Our candidates are 10 films with (100) faces. The goal is a minimum direct gap of 4.43 eV, within 0.10 eV. Each calculation uses PBEsol in GPAW 26.7.0 and covers one crystal. Here is the mean nearest-neighbour distance of each candidate, as found in earlier calculations.

```
candidate,crystal structure,film,mean nearest-neighbour distance (Å)
ZrO2(100),P4_2/nmc,5.4 Å,2.06
Si2GeC(100),Pmn2_1,6.6 Å,1.98
ZnP2(100),Pna2_1,4.6 Å,2.22
In2Te5(100),I4/m,12.0 Å,2.80
HfSnO4(100),Cmmm,6.8 Å,2.00
BaTe3(100),P-42_1m,11.9 Å,3.12
SrCdSbF(100),P4/nmm,4.4 Å,2.57
TeSe5(100),C2,10.5 Å,2.47
Al2O3(100),C2/m,5.7 Å,1.80
HfSiO4(100),P-42_1m,9.0 Å,1.75
```

Earlier results for films with (100) faces show that those with a larger mean nearest-neighbour distance mostly have a smaller minimum direct gap. We use this to guide the choice. First up is In2Te5(100), with a minimum direct gap of 1.03 eV. The result is too low. We move to a smaller mean nearest-neighbour distance and take HfSiO4(100) (1.75 Å). It gives 4.36 eV. So the search ends here, after two runs. This is the crystal we wanted.